## Tuning the minimum direct gap of Li4TaNb2BiO12 (R3) by varying the strain along [0001] under uniaxial stress

Here it is shown how the strain along [0001] under uniaxial stress can be found at which the minimum direct gap of Li4TaNb2BiO12 (R3) equals 2.02 eV to within 0.01 eV. Each run is a calculation with PBEsol in VASP. It should be kept in mind that runs are possible at -3, -1.5, 0, +1.5 and +3 % and at no other settings.

To begin with, a calculation is made at +3 %. It gives 1.94 eV.

The first run was made at an end of the range, and the value obtained was too low. Only the settings on one side therefore remain, so +1.5 % is tried next. It gives 2.02 eV.

The target is therefore met within the tolerance, and the search ends here after two runs.